We look for the biaxial strain in the (110) plane that gives CsO2 (I4/mmm) a density of states near the Fermi level of 2.19 states/eV per atom, within 0.01 states/eV per atom. Each run is a PBEsol calculation in the unnamed code. You can run the calculation at 0, +1, +2 and +3 %, but at no other setting.

Run 1 is at +1 %. We get 2.12 states/eV per atom. The result is below the target. To find the direction, we run at +3 %. This gives 2.19 states/eV per atom. We are close enough to 2.19 states/eV per atom now, so we stop. In total we made two runs.